Which of 13 crystals of space group P4_2/mnm that contain oxygen has a band gap of 5.650 eV, within 0.200 eV? The band gap is calculated with LDA in VASP 6.6.1, one candidate at a time. For every candidate the mean atomic mass is known in advance. It is given in the table below.

| candidate | mean atomic mass (u) |
|---|---|
| NbO2 | 41.63 |
| CdO | 64.20 |
| BiO2 | 80.33 |
| MoO2 | 42.65 |
| VO2 | 27.65 |
| MgO | 20.15 |
| SiO2 | 20.03 |
| HfO2 | 70.16 |
| BeO | 12.51 |
| CuO | 39.77 |
| SnO2 | 50.24 |
| ZnO | 40.69 |
| TiO2 | 26.62 |

Earlier results for crystals of space group P4_2/mnm that contain oxygen show that those with a higher mean atomic mass mostly have a smaller band gap. This guides the choice of the next candidate.

The first candidate is HfO2, with a band gap of 3.866 eV.

That is below the target, so the next candidate has a lower mean atomic mass: SnO2, at 50.24 u. It gives 1.131 eV.

SnO2 does not follow the rule of thumb: its result is further from the target. Other factors besides mean atomic mass play a part, so we go on. Since the value lies below the target, we take BeO, whose mean atomic mass is lower at 12.51 u. Its result is 7.375 eV.

The linear estimate from the last two results is a mean atomic mass of about 22.93 u. The closest remaining candidate is MgO (20.15 u). It gives 3.526 eV.

A linear estimate through the last two points gives a mean atomic mass of about 15.93 u. The remaining crystal closest to that is SiO2, at 20.03 u. It comes out at 5.672 eV.

That matches the target 5.650 eV within the tolerance, and the search ends after five runs.